We look for a crystal with a refractive index of 1.835, within 0.010, among 14 crystals that contain rubidium. Candidates are calculated one at a time with PBEsol, using Quantum ESPRESSO.

The following table gives the band gap of the candidates, based on earlier calculations.

```
candidate         structure  band gap (eV)
Rb4IBr3               Pm-3m           4.03
Rb2PtCl6              Fm-3m           1.79
CsRbIBr              P4/mmm           3.84
Rb4IF3                Pm-3m           4.27
Cs2RbI3               P-3m1           3.67
Cs3RbI4               Im-3m           3.51
RbN3                 P4/mmm           3.71
RbGeCl3              P2_1/m           3.51
RbAlF4               P4/mbm           7.00
RbZnF3     cubic perovskite           3.72
Rb4I3Br               Pm-3m           3.86
Rb4Br3F               Pm-3m           3.99
Cs2RbKS6                 Cm           1.35
Rb2InAgF6             Fm-3m           1.60
```

Since earlier results for crystals that contain rubidium mostly pair a larger band gap with a lower refractive index, the band gap of each candidate serves as a guide to its refractive index.

The search begins with Rb4IBr3. Its refractive index is 1.629. The result is below the target. We therefore move to a crystal with a smaller band gap, namely Rb2PtCl6 (1.79 eV), which gives 1.831. This is the crystal the search was looking for.